The density of TiCrCN (R3m) depends on the biaxial strain in the (0001) plane. The setting at which it reaches 5.663 g/cm³, within 0.010 g/cm³, is located here by calculations with SevenNet-l3i5 in SevenNet. Only the settings -3, -2, -1 and 0 % are accessible to calculation.

A first calculation at 0 % yields 5.540 g/cm³. The value obtained so far is too low. Since stretching a crystal usually lowers its density, the next run is made at -1 %, which gives 5.599 g/cm³. Drawing a straight line through the two most recent results, one expects the target at roughly -2.1 %. At -2 %, the nearest setting to this, the value is 5.666 g/cm³. The result is thus close enough to the target, and the search is complete after three runs.